## Which biaxial strain in the (100) plane gives the target strain normal to the plane for BaMn2As2 (I4/mmm)

Using VASP with PBEsol, I looked for the biaxial strain in the (100) plane at which the strain normal to the plane of BaMn2As2 (I4/mmm) came to -1.089 %, allowing a deviation of 0.100 %. The set of settings open to calculation was -2, -1, +1 and +2 %, and nothing else.

The first run, at -2 %, gave 1.214 %.

With the result too high, I used the fact that a crystal that is stretched in a plane usually gets thinner across it to pick the side of the next step. +1 % gave -0.552 %.

From a linear estimate based on the last two runs, the target lay at about +1.9 %. I used +2 %, the nearest setting available, and got -1.094 %.

That was within the tolerance of the target, so the search stopped there.